**Candidates for a given Debye temperature among crystals of space group P4/mmm**

The question addressed is which of 15 crystals of space group P4/mmm has a Debye temperature of 638.4 K, within 20.0 K. The Debye temperature is calculated one candidate at a time with MACE-MPA-0 in MACE. Below, the candidates are listed together with their volume per atom, known from earlier calculations.

```
candidate,volume per atom (Å³)
Al4CuIr,16.736
KCuO,20.569
La2ScAlO6,12.290
Ca2Cr2O5,12.418
NbCu6Mo,13.299
NbAl5Rh4,14.131
KYHf2O6,13.705
TiTaCo2,13.854
VCrCN,8.449
Ca2TiSnO6,12.608
Y3Zn2Ag,23.382
YBi2ClO4,17.358
TiNb2Ru3,15.521
Ta2Al5Ru,15.553
HfNbO4,10.775
```

Earlier results for crystals of space group P4/mmm show that those with a larger volume per atom mostly have a lower Debye temperature. This trend is used to guide the choice of candidates. A first calculation was made for KCuO, giving 293.4 K. The value is too low. The search moves to a smaller volume per atom. For Ca2TiSnO6, with 12.608 Å³, the result is 642.9 K. Since this crystal meets the target, it is taken as the result of the search, which required two runs.